### Screening crystals of space group Pmm2 that contain silver for a chosen maximum zone-centre phonon frequency without LO shift

Among 15 crystals of space group Pmm2 that contain silver, find one with a maximum zone-centre phonon frequency without LO shift of 256.1 cm⁻¹ (tolerance 4.0 cm⁻¹). Calculations: PET-OMat-S in UPET, one candidate per run.

The mean nearest-neighbour distance of every candidate is already known from previous calculations:

```
candidate    mean nearest-neighbour distance (Å)
CoAg2Au                                    2.805
ZnAg6Si                                    2.792
AgIrWMo                                    2.779
Ni3Cu2AgGe2                                2.527
AgIrW2                                     2.786
CoCu4Ag3                                   2.633
Sc2TiNbAg4                                 2.894
Ni3Cu2AgSn2                                2.639
Co2NiAg                                    2.497
NiCu2Ag3Sn2                                2.733
Al2Cu3Ag3                                  2.677
Ni2Cu3AgSn2                                2.673
CuAg5Sn2                                   2.907
In4CuAg3                                   2.863
NiAg5Sn2                                   2.826
```

The choice uses a trend from earlier results for crystals of space group Pmm2 that contain silver: where the mean nearest-neighbour distance is larger, the maximum zone-centre phonon frequency without LO shift is mostly lower.

The first candidate is Ni2Cu3AgSn2, with a maximum zone-centre phonon frequency without LO shift of 205.9 cm⁻¹. Too low. A smaller mean nearest-neighbour distance should help, so the next candidate is Co2NiAg, with a mean nearest-neighbour distance of 2.497 Å. It gives 256.8 cm⁻¹. It matches 256.1 cm⁻¹, which ends the search after two runs.